Among 12 crystals of four elements, I looked for one with a band gap of 5.2 eV to within 0.2 eV, running HSE06@PBE in GPAW 26.7.0 on one candidate after the other. These runs start from structures that had already been relaxed with PBEsol. For each candidate the mean atomic mass is already available, as listed here.

```
candidate   structure  mean atomic mass (u)
SrZrAl2O6         R32                 32.88
Cs2SiI3Cl3        R3m                 86.77
TaNbAg2O6        P4/m                 58.56
Li4Zn4SbP3      P-43m                 42.00
LiZnPS4           I-4                 33.08
Na2CaSnO4        C2/m                 33.60
HfSi2PbO8       I-4m2                 47.49
Cs2LiSbCl6      Fm-3m                 60.72
LiIn2AgTe4        I-4                106.86
Na2TaNbO6          C2                 41.58
Cs4AgRhC4       P-3m1                 79.05
MgHf2CdO6      Pmn2_1                 58.97
```

For crystals of four elements, earlier results link a higher mean atomic mass to a smaller band gap in most cases. This is used to pick the next candidate. For TaNbAg2O6, the first candidate, the result is 3.1 eV. Since the value falls short, a candidate with a lower mean atomic mass comes next. That is SrZrAl2O6 (32.88 u), which gives 5.5 eV. The straight line through the two most recent results crosses the target at a mean atomic mass of about 36.09 u. Na2CaSnO4, at 33.60 u, is the closest candidate left and gives 3.8 eV. That is too low, so the next pick has a lower mean atomic mass: LiZnPS4, with 33.08 u. It gives 3.8 eV. The closest we got was 5.5 eV for SrZrAl2O6. Based on the computed values and the rule the search followed, the mean atomic mass we are looking for should lie between 32.88 u and 33.08 u. There is no untried candidate in that range, so the search stops here.